Problem: find the strain along [001] under uniaxial stress for which the mean nearest-neighbour distance of GaP (zinc blende) is 2.366 Å, within 0.001 Å. Method: calculations with PBEsol, carried out in VASP. The available settings are 0, +1.2, +2.4 and +3.6 %, and no other values can be run.

At 0 %, the first calculation gives 2.354 Å. It is known that stretching a crystal usually moves its atoms apart. Since the value so far is too low, this points the search toward +2.4 %, and that setting gives 2.361 Å. The linear estimate from the last two runs is about +4.1 %. The closest setting we can use is +3.6 %, and there the result is 2.366 Å. This meets the target of 2.366 Å within the tolerance, and the search ends.